The aim is to find, among 10 crystals of space group P-3m1, one with a formation energy of −1.8875 eV/atom, to within 0.0700 eV/atom. Candidates are calculated one after another with r2SCAN, using VASP.

Below, the candidates are listed with their known mean atomic masses.

| candidate | mean atomic mass (u) |
|---|---|
| HfGeO4 | 53 |
| HfMoC2 | 75 |
| LiIrS2 | 66 |
| Ti3AsO2 | 42 |
| ReMo2O9 | 44 |
| Ti3SbO2 | 50 |
| Sn2PbTe3 | 138 |
| Ti3PO2 | 34 |
| Al2Cu9Ru | 61 |
| HfMo3N4 | 65 |

In previous results for crystals of space group P-3m1, the formation energy is mostly higher when the mean atomic mass is higher. That trend guides which candidate to try.

We start with Ti3PO2. Its formation energy comes out as −1.9672 eV/atom. Since the value lies below the target, we take Ti3AsO2, whose mean atomic mass is higher at 42 u. Its result is −1.8681 eV/atom. The result is within the tolerance. This is the crystal we were searching for.